# Tuning the strain normal to the plane of Sn (diamond) by biaxial strain in the (001) plane

I want to know at what biaxial strain in the (001) plane the strain normal to the plane of Sn (diamond) comes to -2.16 %, within 0.30 %, and I determine this from PBEsol calculations run in VASP. Only the following settings can be run: -3, -1.5, +1.5 and +3 %.

At +3 % the result is -3.13 %. Status: the value is too low. From physics, a crystal that is stretched in a plane usually gets thinner across it. I therefore ran -1.5 % next, which returned 1.59 %. From the last two runs, a linear estimate points to about +2.1 %, so I chose +1.5 % as the nearest available setting. It gives -1.56 %. I have to report that none of the settings fits. +1.5 % and +3 % are neighbours and bracket -2.16 %, but both are outside tolerance. Of the two, +1.5 % is closer at -1.56 %. A linear estimate between them gives about +2.1 %.